Using FLEUR with LDA, we calculate the minimum direct gap of 12 crystals of space group P2/m one at a time, until one reaches 2.33 eV within 0.10 eV. Prior to these calculations, each structure was relaxed using PBEsol. For guidance, the known mean atomic mass of every candidate is listed here.

```
candidate	mean atomic mass (u)
Y2AlInN4	47.0
NaLaMg4As4	55.9
NaLaMg4Bi4	109.5
Y2AlGaN4	41.3
La4SeSO4	73.1
NaLaMg4Sb4	74.6
FeRuS4	47.5
GaAlN2	31.2
YSc2AlN4	32.7
NaLaMg4P4	38.3
Si3SnO8	27.6
NaLi2F3	15.6
```

Guiding the search is a trend seen earlier in crystals of space group P2/m, whose members with a higher mean atomic mass mostly show a smaller minimum direct gap.

Starting from NaLaMg4Sb4, the calculated minimum direct gap is 0.53 eV. With the result too low, we turn to FeRuS4, which has a lower mean atomic mass (47.5 u). Result: 1.01 eV. The value lies below the target. Next is GaAlN2, whose mean atomic mass of 31.2 u is lower, and it gives 2.30 eV. GaAlN2 meets the target with 2.30 eV, after three runs.